At which strain along [001] under uniaxial stress does the volume per atom of Si8Ge3C5 (Cm) reach 13.818 Å³, to within 0.010 Å³? Calculations with PET-OMat-S in UPET can answer that. Here the choice is restricted: a run can be set up at -2.4, -1.2, 0, +1.2 and +2.4 %, but nowhere else.

To begin with, a calculation at 0 % yields 13.893 Å³.

The result so far is too high, and physics points the way: stretching a crystal usually gives it more volume. Moving accordingly to -2.4 % gives 13.745 Å³.

By a linear estimate from the last two runs, the target lies near -1.2 %. The run at -1.2 %, the nearest setting available, gives 13.819 Å³.

That meets the target within the tolerance, so no further runs are needed.